Matching a required minimum direct gap within a set of crystals that contain gallium

Which of 10 crystals that contain gallium reaches a minimum direct gap of 1.04 eV within 0.05 eV? I address this with PBE+D4 calculations in CP2K, one candidate after another. For the crystal structures, I relied on a prior relaxation performed with PBEsol. The mean atomic mass is already known for every candidate and is listed below.

```json
[
  {"candidate": "Al2Ga2As3P", "structure": "Cm", "mean atomic mass (u)": 56.1},
  {"candidate": "Al2Ga3Sb5", "structure": "R3m", "mean atomic mass (u)": 87.2},
  {"candidate": "AlGa2In3P6", "structure": "P31m", "mean atomic mass (u)": 58.1},
  {"candidate": "GaInO3", "structure": "R3c", "mean atomic mass (u)": 46.5},
  {"candidate": "Ga2AsP", "structure": "P3m1", "mean atomic mass (u)": 61.3},
  {"candidate": "ZnGa2Se4", "structure": "I-4", "mean atomic mass (u)": 74.4},
  {"candidate": "Al3Ga2InN6", "structure": "P3m1", "mean atomic mass (u)": 34.9},
  {"candidate": "Al5Ga2InSb2As6", "structure": "Pm", "mean atomic mass (u)": 67.6},
  {"candidate": "Al5Ga2InAs6P2", "structure": "Pm", "mean atomic mass (u)": 56.3},
  {"candidate": "GaP", "structure": "zinc blende", "mean atomic mass (u)": 50.3}
]
```

I guide the selection by a trend seen in earlier results for crystals that contain gallium: a higher mean atomic mass mostly comes with a smaller minimum direct gap.

1. For the first candidate, Al5Ga2InAs6P2, the calculation gives 1.29 eV.
2. The result exceeds the target. I therefore choose Ga2AsP, whose mean atomic mass is higher at 61.3 u, and obtain 0.87 eV.
3. From a linear estimate based on the last two results, I expect the target near a mean atomic mass of 59.3 u. The nearest remaining candidate is AlGa2In3P6, at 58.1 u, which yields 1.01 eV.

This crystal is the one sought, as its value is close enough to 1.04 eV to meet the tolerance.